At what share of Sn replaced by Ge does the lattice parameter c of Si2SnC (R3m) reach 17.9359 Å, within 0.0300 Å? Calculations with PBE in GPAW answer this. The available settings are 0, 33.3, 66.7 and 100 %. No others can be computed.

The first setting tried is 33.3 %. It yields 18.1599 Å. The value is too high. One run cannot tell the direction. We try 0 % next and get 18.3902 Å.

A straight line through the last two runs reaches the target near 66 %. The nearest available setting is 66.7 %, which gives 17.9506 Å. This is within the tolerance. The search ends.

Below is every run so far, listed in order of execution.

```
share replaced (%)    c (Å)
33.3                18.1599
0                   18.3902
66.7                17.9506
```